The aim is to find, among 12 point defects in crystals that contain oxygen, one with a change in volume per atom of 13.3 % (tolerance 0.5 %). Each candidate is calculated in turn with PBEsol in the unnamed code. Each candidate already has a calculated distance to the site's neighbours from earlier work. These are the values:

```
candidate    crystal structure                                                                defect  mean distance to neighbours (Å)
Mg3Zn2CdO6                P31m                                            Ga-doped, cell of 36 atoms                           1.8729
Zn2CdO3                   Imm2                                            Cu-doped, cell of 30 atoms                           1.9617
CaWO4                   I4_1/a                                            Bi-doped, cell of 48 atoms                           2.4440
ZnCdO2                   P-4m2                                            Mg-doped, cell of 32 atoms                           1.9838
Ba3TiTa2O9               P-3m1                                             N-doped, cell of 45 atoms                           1.9791
Ga2O3                     C2/m                                                              12.5% Ni                           1.9685
SnO2                    rutile                                                               12.5% P                           2.4217
Ba3SrCo4O12                 Pm                                                              12.5% Fe                           1.8534
CaZnO2                    P3m1                                                              16.7% Cl                           2.5592
CaHgSO                  P6_3mc  In-doped, +1.6% biaxial strain in the (0001) plane, cell of 32 atoms                           2.2153
Ga3InCu4O8                P2/m                                            Sn-doped, cell of 32 atoms                           2.1198
ZnO                   wurtzite                                                              12.5% Te                           2.2966
```

Among point defects in crystals that contain oxygen, a larger distance to the site's neighbours has mostly gone with a larger change in volume per atom in earlier results, so the search uses that. Starting with Mg-doped ZnCdO2, the change in volume per atom comes out as 0.1 %. That is below target. Next is CaZnO2 with 16.7% Cl, with a larger distance to the site's neighbours of 2.5592 Å. Result: 13.5 %. That is close enough to 13.3 % to be within the tolerance, so this crystal is the one sought.